# Selection of a crystal with a target isotopically pure lattice thermal conductivity at 300 K from crystals that contain magnesium

Among 10 crystals that contain magnesium, the one with an isotopically pure lattice thermal conductivity at 300 K of 6.5 W/(m K), within 0.5 W/(m K), was sought. The isotopically pure lattice thermal conductivity at 300 K was calculated for one candidate at a time with PET-MAD-S 1.6+D3(BJ) in UPET. For all candidates, the mean atomic mass is known in advance, as listed below.

| candidate | structure | mean atomic mass (u) |
|---|---|---|
| BaMg2As2 | P-3m1 | 67.2 |
| MgTe | zinc blende | 76.0 |
| BaMg2Sb2 | P-3m1 | 85.9 |
| MgS | P4_2/mnm | 28.2 |
| MgZnO2 | P4/mmm | 30.4 |
| Mg3Te2S | I-4m2 | 60.0 |
| BaMg2P2 | P-3m1 | 49.6 |
| MgCO3 | R-3c | 16.9 |
| MgTe | P4_2/mnm | 76.0 |
| MgSe | P4_2/mnm | 51.6 |

The selection was guided by earlier results for crystals that contain magnesium, in which a higher mean atomic mass is mostly accompanied by a lower isotopically pure lattice thermal conductivity at 300 K.

First, MgSe was calculated, yielding an isotopically pure lattice thermal conductivity at 300 K of 8.8 W/(m K). Too high a result led to the choice of a crystal with a higher mean atomic mass, namely Mg3Te2S (60.0 u), which yielded 11.3 W/(m K). For Mg3Te2S, the value departed from the target, showing that the mean atomic mass is not all that matters. The search went on. A crystal with a higher mean atomic mass was needed after this high value, and MgTe (zinc blende), at 76.0 u, was calculated, giving 15.9 W/(m K). Against the rule of thumb, MgTe (zinc blende) led away from the target. The mean atomic mass is thus not the sole factor, and further candidates were considered. As the value exceeded the target, BaMg2Sb2, whose mean atomic mass is higher at 85.9 u, was calculated next and gave 6.7 W/(m K). This crystal is thus the one that was looked for, and no further candidates were calculated.